### Finding a crystal with a chosen band gap among crystals that contain calcium

The task is to find a crystal among 8 crystals that contain calcium whose band gap is 6.96 eV. A deviation of 0.30 eV is allowed. We calculate one candidate after another with HSE06 in VASP 6.6.1. Earlier calculations give the volume per atom of every candidate. These values are listed below.

```
candidate,structure,volume per atom (Å³)
CaZrO3,I4/mcm,13.15
Ca3GeO,Pm-3m,21.07
CaNbNO2,P4mm,13.65
CaF2,fluorite,13.69
Ca3SiO,Pm-3m,20.86
CaSn2O5,C2/c,14.14
Sr2CaTe3,P-3m1,35.81
CaAl2O4,P2_1/m,10.34
```

The choice is guided by earlier results for crystals that contain calcium. In those, the volume per atom and the band gap mostly move in opposite directions. A larger volume per atom therefore points to a smaller band gap. We begin with Ca3GeO, which gives 0.51 eV. The result is below the target. The next candidate should have a smaller volume per atom. We take CaAl2O4, whose volume per atom is 10.34 Å³. It gives 6.90 eV. The result is close enough to the target. This crystal is the answer.